Films that contain zirconium screened for a given density of states near the Fermi level

The task was to find which of 12 films that contain zirconium had a density of states near the Fermi level of 0.83 states/eV per atom, within 0.03 states/eV per atom. The density of states near the Fermi level was calculated with PBEsol in the unnamed code for one candidate at a time. The mean nearest-neighbour distance of each candidate was already known from earlier calculations and is listed below.

| candidate | crystal structure | film | mean nearest-neighbour distance (Å) |
|---|---|---|---|
| Zr2Hf13Si10(101) | – | 8 Å, Zr at the surface | 2.60 |
| Zr2N(100) | rutile | 8.1 Å | 2.21 |
| ZrO(10-10) | P-62m | 16.7 Å | 2.17 |
| ZrSi(001) | Pnma | 5.3 Å | 2.55 |
| ZrTiSi2Ge2(100) | C2 | 4.4 Å | 2.53 |
| LuZr(010) | Cm | 4.9 Å | 3.03 |
| ZrTa4C5(100) | C2/m | 13.7 Å | 2.13 |
| ZrNi4As2(001) | P4_2/mnm | 7.4 Å | 2.37 |
| Zr2CS(11-20) | P6_3/mmc | 8.5 Å | 2.32 |
| ZrTiSi4(110) | F222 | 6.4 Å | 2.50 |
| Zr3NbW2C6(11-20) | – | 9 Å, Nb at the surface | 2.15 |
| ZrPtSi2(100) | Pmn2_1 | 6.1 Å | 2.53 |

Earlier results for films that contain zirconium showed that those with a larger mean nearest-neighbour distance mostly had a higher density of states near the Fermi level, and this guided the choice of candidates.

The search began with ZrSi(001). Its density of states near the Fermi level was calculated as 1.02 states/eV per atom. Because the last result was too high, ZrNi4As2(001), with a smaller mean nearest-neighbour distance of 2.37 Å, was calculated next and gave 0.82 states/eV per atom. This was the crystal we had been looking for, and the search ended there.